# Which biaxial strain in the (100) plane gives MgTiCu2O4 (C2/m) the effective electron mass we want?

I want the effective electron mass of MgTiCu2O4 (C2/m) to come to 0.99 mₑ, within 0.02 mₑ, and I search for the biaxial strain in the (100) plane that achieves this with PBE calculations in VASP 6.6.1. I can only run the calculations at 0, +1, +2 and +3 %, so the answer must be picked from these settings.

I begin with 0 %, which yields 0.82 mₑ. Because the first setting was already the last one available in its direction, a value that is too low leaves me with one side to search. I pick +2 % and obtain 0.96 mₑ. The direction is right but the step was not large enough. I continue to +3 % and obtain 1.04 mₑ. The search ends without a match. The target of 0.99 mₑ lies between the results for +2 % and +3 %, which are neighbours, yet both miss the tolerance. I report +2 % as the closest, with 0.96 mₑ. Interpolating linearly between the two gives about +2.4 %.